Target: a lattice parameter c of 18.09 Å for TaS2 (R-3m), within 0.05 Å. The pressure is varied in r2SCAN+D3(BJ) runs with VASP. Settings are limited to 0, 2, 4 and 6 GPa.

Starting at 6 GPa gives 17.15 Å. The current result is too low. This points to 2 GPa, because pressure usually shortens the lattice parameters, and the run at 2 GPa gives 17.66 Å. A straight line through the last two runs reaches the target at about -1.4 GPa. The nearest available setting, 0 GPa, gives 18.12 Å. That is close enough to the target of 18.09 Å, and the search stops after three runs.